Goal: among 13 films with (11-20) faces that contain arsenic, find one with an ionisation energy of 5.051 eV within 0.050 eV. Each candidate is calculated in turn with r2SCAN using the unnamed code.

Each candidate's band gap, known from earlier calculations, is shown in the table.

```
candidate            crystal structure                    film  band gap (eV)
CoAs2O6(11-20)                   P-31m                   4.8 Å          1.342
Ga4SbAsP2(11-20)                   R3m                  10.2 Å          0.888
AlGaBAs3(11-20)                   P3m1                   9.6 Å          0.879
AlGa2AsP2(11-20)                  P3m1                   3.9 Å          2.234
CuSiAsS(11-20)                     R3m                   7.5 Å          0.651
Ga4BSb2As3(11-20)                  R3m                   6.0 Å          0.238
GaAlAs2(11-20)                    P3m1                   8.0 Å          1.814
BaMg2As2(11-20)                  P-3m1                  13.4 Å          1.726
Ga2In2SbAsN2(11-20)                  –  7 Å, Sb at the surface          0.246
Ga3InSb2As2(11-20)                P3m1                   4.3 Å          1.720
Ga2In3As3P2(11-20)                 R3m                   8.2 Å          1.469
GaIn2As3(11-20)                   P3m1                   4.3 Å          1.871
Ga2In3As5(11-20)                   R3m                   6.3 Å          0.688
```

Earlier results for films with (11-20) faces that contain arsenic show that those with a larger band gap mostly have a higher ionisation energy. This guides the choice.

Starting with Ga3InSb2As2(11-20) gives 5.482 eV. Above target, so the search moves to a smaller band gap: CoAs2O6(11-20) at 1.342 eV gives 6.994 eV. Against expectation, CoAs2O6(11-20) lands further from the target. Clearly band gap alone does not decide, and the search continues. Since the result exceeds the target, Ga4BSb2As3(11-20) follows, with a smaller band gap of 0.238 eV, and yields 5.072 eV. With a result matching 5.051 eV, this crystal is the one looked for. It took three runs.